### The strain along [0001] under uniaxial stress at which BaTiO3 (R3m) attains a specified volume per atom

This brief records a search for the strain along [0001] under uniaxial stress that brings the volume per atom of BaTiO3 (R3m) to 12.45 Å³, to within 0.02 Å³, using PBEsol as implemented in GPAW 26.7.0. Only the settings -4.5, -3, -1.5 and 0 % are accessible to the calculations.

The search begins at 0 %, which gives 12.79 Å³. At this stage the result is too high. It is known that stretching a crystal usually gives it more volume. The search therefore moves to -3 %, where the value is 12.52 Å³. Because the previous step fell short, the search proceeds further, to -4.5 %. The value obtained is 12.40 Å³. Although the target of 12.45 Å³ lies between the results for the neighbouring settings -4.5 % and -3 %, neither is within the tolerance. The closest result belongs to -4.5 %, namely 12.40 Å³. By linear interpolation, the target would be reached at approximately -3.9 %.